Screening films with (010) faces for a given minimum direct gap

Question: which of 14 films with (010) faces reaches a minimum direct gap of 1.556 eV, within 0.080 eV? I compute candidates one by one using r2SCAN in VASP. For each candidate, the mean nearest-neighbour distance is already known from earlier calculations:

| candidate | crystal structure | film | mean nearest-neighbour distance (Å) |
|---|---|---|---|
| K4HfCS6(010) | Imm2 | 17.0 Å | 2.38 |
| Li2TiO3(010) | C2/c | 8.6 Å | 1.90 |
| Al3Sb2As(010) | Imm2 | 6.4 Å | 2.54 |
| InAlN2(010) | Pna2_1 | 13.3 Å | 1.92 |
| Al3AsPN(010) | Imm2 | 3.7 Å | 2.08 |
| Ge6TeSe5(010) | Cm | 5.9 Å | 2.44 |
| ScAlN2(010) | Cm | 15.2 Å | 1.91 |
| Al4SbAs3(010) | Cm | 10.3 Å | 2.46 |
| NbAlO4(010) | P2_12_12 | 7.4 Å | 1.86 |
| Ba2TaBiO6(010) | C2/m | 9.1 Å | 2.14 |
| HfTiS4(010) | Cmmm | 8.4 Å | 2.36 |
| Pb5Se2S3(010) | Immm | 12.2 Å | 2.77 |
| Ag2SO4(010) | Fddd | 8.5 Å | 1.73 |
| Ge2BiSbTe5(010) | Cm | 6.1 Å | 2.77 |

I rely on a trend from earlier results for films with (010) faces: those whose mean nearest-neighbour distance is larger mostly have a minimum direct gap that is smaller. The first candidate is Ge2BiSbTe5(010), and its minimum direct gap comes out as 1.049 eV. Too low. I pick Al3Sb2As(010), with a smaller mean nearest-neighbour distance of 2.54 Å, and get 0.541 eV. The run for Al3Sb2As(010) goes against the tendency. Other factors besides the mean nearest-neighbour distance matter. Since the value falls short, I move to a smaller mean nearest-neighbour distance and choose Al3AsPN(010) (2.08 Å). The result is 1.619 eV. The result is close enough to 1.556 eV. I take this crystal as the answer.